### Crystals that contain zinc: selection by effective hole mass

Which of 10 crystals that contain zinc has an effective hole mass of 0.65 mₑ, within 0.02 mₑ? The effective hole mass is calculated with PBE in VASP 6.6.1, one candidate at a time. The minimum direct gap of every candidate is known from previous calculations and is tabulated as follows.

| candidate | minimum direct gap (eV) |
|---|---|
| ZnCdHgS3 (Cm) | 0.64 |
| Zn2TeS (P-4m2) | 0.89 |
| ZnBeCd2Se4 (Pm) | 0.92 |
| MgZn2Cd2Te5 (R3m) | 0.78 |
| CaZn2O3 (P3m1) | 1.14 |
| Zn3Cd5S8 (Cm) | 1.22 |
| Zn2GeP2I2 (C2) | 0.94 |
| ZnAl2S4 (spinel) | 2.52 |
| MgZnSe2 (R3m) | 1.54 |
| Mg2Zn3Cd2Te7 (R3m) | 0.81 |

Among crystals that contain zinc, a larger minimum direct gap has in earlier results mostly gone with a larger effective hole mass. The search makes use of this. For the first candidate, MgZnSe2, the effective hole mass is found to be 0.32 mₑ. As the value is below the target, ZnAl2S4 is tried next, having a larger minimum direct gap (2.52 eV). It yields 0.64 mₑ. This crystal is the one sought, and the search ends here.